The question is which of 12 crystals of space group P-43m has a Debye temperature of 237.35 K, within 10.00 K. We calculate the Debye temperature one candidate at a time with PET-OMat-S in UPET 0.3.1. For each candidate, the volume per atom from earlier calculations is listed below.

| candidate | volume per atom (Å³) |
|---|---|
| Ti4PdPt3Ge4 | 17.84 |
| SrLiAl3P4 | 22.80 |
| Lu3YNi4Sb4 | 20.65 |
| Li4Ga4Si3Ge | 17.17 |
| B4P3N | 10.25 |
| Si3Sb4 | 28.64 |
| Si4GeSn3 | 26.38 |
| Mg3Cu3Sb4 | 24.74 |
| Li4Zn4As3P | 17.22 |
| In3BP4 | 21.89 |
| Al3InP4 | 22.11 |
| Hg4SeS3 | 27.92 |

Within crystals of space group P-43m, the Debye temperature is mostly lower when the volume per atom is larger, based on earlier results. We lean on that here.

Our first run is on B4P3N, which gives 1143.99 K. That is too high, so we move to a crystal with a larger volume per atom: Si3Sb4, at 28.64 Å³. It gives 242.84 K. This is the crystal we were looking for, so the search stops after two runs.